**Searching crystals of four elements for a target formation energy**

Using the unnamed code at the r2SCAN+D3(BJ)-ATM level, we looked for a crystal among 13 crystals of four elements whose formation energy is -1.6815 eV/atom, within 0.1000 eV/atom, one calculation at a time. From earlier calculations, the candidates have the following volumes per atom:

| candidate | structure | volume per atom (Å³) |
|---|---|---|
| H4C9N2O | C2/m | 9.7 |
| GaBiTeSe2 | R3m | 27.0 |
| Al2InBAs4 | R3m | 21.8 |
| Ca2H3NO6 | P-62m | 9.5 |
| MgZn3Cd2O6 | Cm | 13.1 |
| Sr2HfGeO6 | Fm-3m | 12.2 |
| As2SeSBr2 | P2_1/m | 25.2 |
| Ca3Ag3AsP2 | P-62c | 20.1 |
| MgZrTiO5 | Cmc2_1 | 12.3 |
| Al2InBSb4 | R3m | 27.7 |
| AlBPN | P-6m2 | 14.9 |
| LaYAl2O6 | P4/mmm | 10.4 |
| HfTiGe2O8 | I-4 | 9.8 |

For crystals of four elements, earlier results show that a larger volume per atom mostly goes with a higher formation energy. The choice of candidate follows this. For Al2InBAs4, the first candidate, the formation energy is -0.2046 eV/atom. The value is too high, so the next candidate, AlBPN, has a smaller volume per atom (14.9 Å³). It yields -0.5736 eV/atom. That is too high, so next is a crystal with a smaller volume per atom: Ca2H3NO6, at 9.5 Å³. It gives -1.7242 eV/atom. This crystal matches the target of -1.6815 eV/atom, and the search stops.